Our task is to find, among 12 crystals that contain gadolinium, a crystal with a net spin moment per atom of 0.39 μB, within 0.06 μB. Each candidate is calculated in turn with r2SCAN, using the unnamed plane-wave code. Earlier calculations provide the volume per atom for each of the candidates, and we collect these values in the table that follows.

| candidate | structure | volume per atom (Å³) |
|---|---|---|
| GdY3Sc4O12 | Pm | 12.32 |
| GdB6 | Pm-3m | 9.85 |
| GdY3Al4O12 | Pm | 10.23 |
| Gd3YSc4O12 | Pm | 12.45 |
| Gd2O3 | P-3m1 | 14.20 |
| GdTaO4 | P2/c | 12.63 |
| GdYGe2 | Amm2 | 23.07 |
| GdAl7Au3 | R-3c | 17.94 |
| GdNbO4 | I4_1/a | 12.79 |
| GdCu5 | P6/mmm | 14.68 |
| GdYCuO4 | Cmcm | 12.52 |
| GdYSc2O6 | Pmn2_1 | 12.38 |

Within crystals that contain gadolinium, earlier results show that a larger net spin moment per atom is mostly found together with a larger volume per atom, and we let this guide the choice.

1. We start with Gd2O3, whose net spin moment per atom comes out as 2.80 μB.
2. As the last result is too high, we pick GdY3Al4O12, whose volume per atom of 10.23 Å³ is smaller, and find 0.35 μB.

This crystal thus meets the target of 0.39 μB within the tolerance, and the search is complete after two runs.